This entry determines the biaxial strain in the (0001) plane at which MgZnO2 (R3m) attains a mean nearest-neighbour distance of 1.9700 Å, within a tolerance of 0.0010 Å. The calculations use r2SCAN+D3(BJ)-ATM and were run in the unnamed plane-wave code. The available settings are restricted to -1.2, 0, +1.2 and +2.4 %, and no intermediate values can be computed.

The search begins at +2.4 %, where the value obtained is 1.9745 Å. The next run uses +1.2 % and gives 1.9707 Å. This setting was chosen because the value so far was too high, and stretching a crystal usually moves its atoms apart. It agrees with the target of 1.9700 Å within the tolerance, which concludes the search.